Finding the biaxial strain in its plane that gives Zr3Hf2S10 (single layer) a chosen maximum zone-centre phonon frequency without LO shift

For Zr3Hf2S10 (single layer), I searched for the biaxial strain in its plane that gives a maximum zone-centre phonon frequency without LO shift of 320.9 cm⁻¹ within 1.0 cm⁻¹, using calculations with PBE in the unnamed plane-wave code. Only -2.4, -1.2, 0, +1.2 and +2.4 % could be used as settings in my runs.

The first calculation was at 0 %, and the result was 328.4 cm⁻¹. Since the result was too high and a single run did not show the direction, I ran a second calculation at -2.4 %, which gave 345.9 cm⁻¹.

Using the last two runs for a linear estimate, I expected the target at roughly +1.0 %. At +1.2 %, the closest setting I had, the result was 321.2 cm⁻¹. Because this result is within the tolerance of the target, I did not need any further runs.